Which biaxial strain in the (001) plane brings Sc2InN3 (Immm) to the desired density

I looked for the biaxial strain in the (001) plane at which Sc2InN3 (Immm) has a density of 5.967 g/cm³, allowing 0.020 g/cm³ either way, using PET-OMAD-S in UPET. Only the settings -2.4, -1.2, 0, +1.2 and +2.4 % can be run, and no values in between.

I began at -2.4 %, which gave 6.080 g/cm³.

It is known that stretching a crystal usually lowers its density. As the value was too high, the next run used 0 %, and the result was 5.880 g/cm³.

A linear estimate based on the last two runs gives about -1.0 %, so I took the nearest available setting, -1.2 %. It gave 5.979 g/cm³.

With this result the target is met within the tolerance, after three runs.